Calculations with PET-OMat-S in UPET are made one candidate at a time, to find which of 11 crystals that contain hafnium has a bulk modulus of 109 GPa, within 6 GPa.

As a starting point, here is the formation energy of each candidate from earlier calculations.

```
candidate            formation energy (eV/atom)
HfTi5Ga4 (P4/m)                          −0.409
Hf2GaSi (Pmn2_1)                         −0.678
HfFePd6 (P4/mmm)                         −0.495
HfTiNbRuN4 (P2/m)                        −0.972
ScHfNi4 (F-43m)                          −0.502
Hf4GaN3 (P6_3/mmc)                       −1.487
Hf2NbMoN4 (P3m1)                         −1.028
Hf3VSi8 (C222)                           −0.437
ZrHf4C5 (I4/mmm)                         −0.986
HfZn2 (cubic Laves)                      −0.225
HfCrCN (R3m)                             −0.769
```

Earlier results for crystals that contain hafnium show that those with a higher formation energy mostly have a lower bulk modulus, which helps guide the choice.

A calculation for Hf2GaSi opens the search and yields 135 GPa. Above the target, then. Next in line is ScHfNi4, chosen for its higher formation energy of −0.502 eV/atom, and it gives 159 GPa. That result for ScHfNi4 does not fit the rule of thumb, showing that more than formation energy is at play. More candidates remain to be tried. Since the value is above the target, HfZn2 follows, its formation energy of −0.225 eV/atom being higher. It returns 110 GPa. This crystal fits, and the search ends here.